# Ba3SrNb2O9 (P-3m1): finding the right strain along [0001] under uniaxial stress for a target band gap

This search looks for the strain along [0001] under uniaxial stress that brings the band gap of Ba3SrNb2O9 (P-3m1) to 2.99 eV (tolerance 0.01 eV). Calculations use PBEsol in VASP 6.6.1. The available settings are limited to -2, -1, 0, +1 and +2 %, and the answer must be sought among these.

Run 1 at -1 % gives 2.95 eV. Too low so far. To see which direction helps, a second run at 0 %: 2.98 eV. That matches 2.99 eV within the tolerance. Search finished.